The aim is to find, among 11 crystals of space group I-4m2 that contain nitrogen, one whose shear modulus equals 109.33 GPa within 3.00 GPa. Candidates are calculated one at a time with PBEsol, using VASP. The following table lists the mean nearest-neighbour distance of the candidates, taken from earlier calculations.

```
candidate  mean nearest-neighbour distance (Å)
Y2ScInN4                                  2.31
AlGa2PN2                                  2.02
Al3As2N                                   2.21
YScIn2N4                                  2.26
AlGa2N3                                   1.92
In3As2N                                   2.43
Ga3As2N                                   2.24
Ga2InB2N5                                 1.78
Al2GaP2N                                  2.16
AlIn2As2N                                 2.34
Ga2InN3                                   1.99
```

Among crystals of space group I-4m2 that contain nitrogen, a larger mean nearest-neighbour distance mostly goes with a lower shear modulus, according to earlier results. The search uses this trend.

We start with Ga2InB2N5, which gives 128.91 GPa. This is above the target, so a crystal with a larger mean nearest-neighbour distance is next: AlGa2N3, with 1.92 Å. It gives 110.06 GPa. This matches the target of 109.33 GPa, so the search ends with this crystal.